# LiCl (rock salt): the minimum direct gap as a function of the biaxial strain in the (110) plane

The aim is to find the biaxial strain in the (110) plane at which LiCl (rock salt) has a minimum direct gap of 8.802 eV, to within 0.030 eV. Each run uses G0W0@PBEsol in VASP 6.6.1. All structures had been relaxed with PBEsol before these calculations. Results can be obtained at 0, +1.5, +3 and +4.5 %, but not at intermediate settings.

At +4.5 %, the starting point, the result is 8.395 eV. A value too low at the extreme setting leaves settings on one side only. Of these, +1.5 % comes next. Its result is 8.809 eV. This is within the tolerance, and the search ends. For exactly 8.802 eV, interpolation between the runs suggests a setting of about +1.55 %.